## Finding the pressure that gives Ni2SeO (P4/mmm) the wanted Fermi velocity

Task: find the pressure at which the Fermi velocity of Ni2SeO (P4/mmm) reaches 4.53 ×10⁵ m/s, within 0.03 ×10⁵ m/s. Each trial is a PBEsol calculation in VASP 6.6.1. You may choose from 0, 2.5, 5 and 7.5 GPa, and no other settings are possible.

The first run, at 0 GPa, gives 4.48 ×10⁵ m/s.

Since the starting setting was an extreme one and its result came out too low, the search can only move in one direction. Trying 5 GPa gives 4.67 ×10⁵ m/s.

Between 0 GPa and 5 GPa the target must be crossed, so we run at 2.5 GPa and obtain 4.62 ×10⁵ m/s.

No setting meets the tolerance. The target of 4.53 ×10⁵ m/s lies between the results for 0 GPa and 2.5 GPa, two neighbouring settings, but neither is close enough. The closer one is 0 GPa, with 4.48 ×10⁵ m/s. A straight line between the two results reaches 4.53 ×10⁵ m/s at about 0.9 GPa.